**Determination of the strain along [001] under uniaxial stress at which WGe2 (I4/mmm) attains a prescribed mean nearest-neighbour distance**

For WGe2 (I4/mmm), the strain along [001] under uniaxial stress is sought at which the mean nearest-neighbour distance equals 2.692 Å within a tolerance of 0.001 Å. The calculations are done with PBEsol in GPAW. Only the settings -1.5, -0.75, 0, +0.75 and +1.5 % are available for the runs.

Starting at +1.5 %, the calculation gives 2.694 Å. With the value too high, the choice of the next setting follows from physics: stretching a crystal usually moves its atoms apart. The run at 0 % gives 2.678 Å. With the target bracketed by the runs at 0 % and +1.5 %, the next setting is +0.75 %, which lies in between. It yields 2.689 Å. The target of 2.692 Å lies between the results for +0.75 % and +1.5 %, which are neighbouring settings, but neither result is within the tolerance. The closer of the two is +1.5 %, with 2.694 Å. A straight line between the two results reaches the target at about +1.20 %.